Take 11 crystals of space group Cmmm. We're looking for a volume per atom of 44.6 Å³, to within 0.8 Å³. We compute one candidate at a time, with PBE in VASP.

First, the mean atomic mass. We already have it for all of them:

| candidate | mean atomic mass (u) |
|---|---|
| SrSc3Zn | 57.6 |
| AlO2 | 19.7 |
| NbSiO4 | 30.8 |
| CaSi2N2 | 24.9 |
| Nb2Si2O | 51.6 |
| CaAl4O | 27.3 |
| AgSn2SeI3 | 115.0 |
| RhC | 57.5 |
| NbVTe4 | 109.0 |
| H | 1.0 |
| BeCd2S3 | 55.0 |

Earlier results on crystals of space group Cmmm tell us something. Mean atomic masses and volumes per atom mostly rise together there. A higher mean atomic mass points to a larger volume per atom. That guides the search.

Let's begin with AlO2. We get 14.1 Å³. Too low. So next we want a higher mean atomic mass. That's AgSn2SeI3, at 115.0 u. It gives 44.2 Å³. That is within the tolerance of the target. So we have found it, after two runs.